## Finding a crystal with a target surface energy among films with (010) faces

Which of 13 films with (010) faces has a surface energy of 0.707 J/m², within 0.070 J/m²? The surface energy is computed one candidate at a time with PET-OMAD-S+D3(BJ) in UPET 0.3.1. Previous calculations provide the mean nearest-neighbour distance for each candidate, listed below.

```
candidate,crystal structure,film,mean nearest-neighbour distance (Å)
Al2InP3(010),Imm2,11.9 Å,2.3599
Si2N2O(010),Cmc2_1,5.5 Å,1.6354
TaVO5(010),P2_1/m,9.3 Å,1.7861
Bi3SbTe4Se2(010),Cm,6.4 Å,2.8213
Lu2Sc3N5(010),Immm,6.9 Å,2.2188
HfTiO4(010),P2_12_12,5.1 Å,1.8529
YNbO4(010),C2/c,11.1 Å,1.9257
HfSiO4(010),Cmmm,6.5 Å,1.8198
AlGa2As3(010),Imm2,12.1 Å,2.4205
Sb4Te3Se3(010),C2/m,4.1 Å,2.6343
ZnCd3HgTe5(010),Cm,6.8 Å,2.6917
Al4SbAs3(010),Cm,8.3 Å,2.4546
Mg3ZnO4(010),C2/m,6.0 Å,1.9974
```

For films with (010) faces, previous calculations show mean nearest-neighbour distance and surface energy mostly moving in opposite directions: a larger mean nearest-neighbour distance, a lower surface energy. The choice follows from that.

First candidate Al2InP3(010), result 1.283 J/m². Since the value is too high, the next candidate is Sb4Te3Se3(010), whose mean nearest-neighbour distance is larger (2.6343 Å). Result: 0.515 J/m². A straight line through the last two results puts the target at a mean nearest-neighbour distance of about 2.5657 Å. Closest among those left is Al4SbAs3(010) (2.4546 Å), which gives 0.957 J/m². Result: nothing found. To reach 0.707 J/m², the crystal would need a mean nearest-neighbour distance in the range 2.4546 Å to 2.6343 Å, judging by the runs so far and the search rule. None of the candidates not yet tried lies there. The closest was Sb4Te3Se3(010), with 0.515 J/m².